### Adjustment of biaxial strain in the (0001) plane to reach a set mean nearest-neighbour distance for In3AsP2 (P3m1)

The aim was to find the biaxial strain in the (0001) plane at which the mean nearest-neighbour distance of In3AsP2 (P3m1) reached 2.524 Å, within 0.001 Å. This was determined by calculations with LDA in the unnamed plane-wave code. The runs were restricted to the following settings: -1.5, -0.75, 0, +0.75 and +1.5 %.

A first calculation at 0 % yielded 2.536 Å.
The value so far was too high. Since stretching a crystal usually moves its atoms apart, the next run used -1.5 %, which gave 2.524 Å.
This met the tolerance, and the search stopped after two runs.